Determination of the biaxial strain in the (0001) plane at which Mg3Sb2 (P-3m1) attains a target maximum zone-centre phonon frequency without LO shift

The aim was to find the biaxial strain in the (0001) plane for which the maximum zone-centre phonon frequency without LO shift of Mg3Sb2 (P-3m1) equals 252 cm⁻¹ to within 2 cm⁻¹. To this end, PBEsol calculations were run with VASP. For this search, computations are limited to the settings -3, -1.5, 0, +1.5 and +3 %.

The starting point was 0 %, for which 246 cm⁻¹ was found. The first value lies below the target. To establish which way to proceed, a second run was carried out at +1.5 %. The result was 239 cm⁻¹. A linear estimate from the two most recent runs gives about -1.3 %. Since -1.5 % is the nearest available setting, it was used. The result was 251 cm⁻¹. The target of 252 cm⁻¹ is thus met within the tolerance, and the search is ended after three runs.